At which strain along [0001] under uniaxial stress does the uniaxial stress of AlBN2 (R3m) reach 5.68 GPa, within 0.60 GPa? We answer this with PET-OMAD-S calculations in UPET 0.3.1. The calculations can be set up for the following settings and no others: -1, -0.5, +0.5 and +1 %.

Starting at −0.5 % gives −3.20 GPa. It is known that more stretching needs more tensile stress. The value so far is too low, so the next run uses +0.5 %, with a result of 2.96 GPa.

Fitting a straight line to the last two results puts the target near +0.94 %. The run at +1 %, the nearest setting, gives 5.99 GPa. The target is reached at +1 %, with 5.99 GPa. This took three runs.